A minimum direct gap of 4.906 eV, to within 0.200 eV, is sought among 12 crystals that contain boron. One candidate at a time is calculated with G0W0@PBE in VASP 6.6.1. Prior to these calculations, all structures were relaxed using rev-vdW-DF2.

For each candidate, the mean atomic mass is available in advance, as shown below.

| candidate | mean atomic mass (u) |
|---|---|
| B3PN2 (Cm) | 15.24 |
| B2CS (P3m1) | 16.42 |
| B2SbN3 (P6_3/mcm) | 30.90 |
| AlGa2BN4 (P3m1) | 29.16 |
| AlB2N3 (Cm) | 15.10 |
| BN (Fmm2) | 12.41 |
| BAs (zinc blende) | 42.87 |
| AlB2N3 (P6_3/mcm) | 15.10 |
| GaB3As2N2 (Pmm2) | 35.00 |
| B3SbN2 (P31m) | 30.37 |
| BN (rock salt) | 12.41 |
| B3AsN2 (Cm) | 22.56 |

For crystals that contain boron, a smaller minimum direct gap has mostly been found together with a higher mean atomic mass in earlier results, and candidates are chosen on this basis.

The first candidate is BN (Fmm2), and its minimum direct gap comes out as 6.231 eV. Too high a value calls for a higher mean atomic mass, and B2CS, with 16.42 u, is calculated next, yielding 4.832 eV. The crystal looked for is thus identified, its result matching the target of 4.906 eV.